### Which of the crystals that contain selenium has the target band gap?

Using HSE06 in VASP, we go through 8 crystals that contain selenium one by one, looking for a band gap of 1.063 eV within 0.030 eV. For the structures, we relied on a prior relaxation with PBE+D3(BJ). The following table gives the known mean atomic mass of each candidate.

| candidate | structure | mean atomic mass (u) |
|---|---|---|
| Mo4Te3Se2S3 | Pm | 85.06 |
| Bi4Te3Se3 | P2/m | 145.56 |
| W2Se3S | P3m1 | 106.11 |
| Sb4Te4SeS | Pm | 110.85 |
| Bi2TeSe2 | C2/m | 140.70 |
| WMoTe2SeS | Pmn2_1 | 107.67 |
| WMo3Se3S5 | Pm | 72.41 |
| Mo2SeS3 | P2_1/m | 61.18 |

In earlier results for crystals that contain selenium, the ones whose mean atomic mass is higher mostly have a band gap that is smaller, so the mean atomic mass is a useful guide here. First up is Sb4Te4SeS, with a band gap of 0.257 eV. Too low a value calls for a lower mean atomic mass. The candidate Mo2SeS3, with 61.18 u, is calculated next and gives 1.251 eV. A linear estimate based on the last two results gives a mean atomic mass of roughly 70.57 u. Among those left, WMo3Se3S5 is closest at 72.41 u. Its result is 1.286 eV. This time the rule of thumb did not hold: WMo3Se3S5 took us further from the target. So the mean atomic mass is not all that matters here. The search goes on. Being too high, this points towards a higher mean atomic mass. The candidate Mo4Te3Se2S3, with a mean atomic mass of 85.06 u, gives 1.050 eV. That fits the target of 1.063 eV, so this crystal is the answer.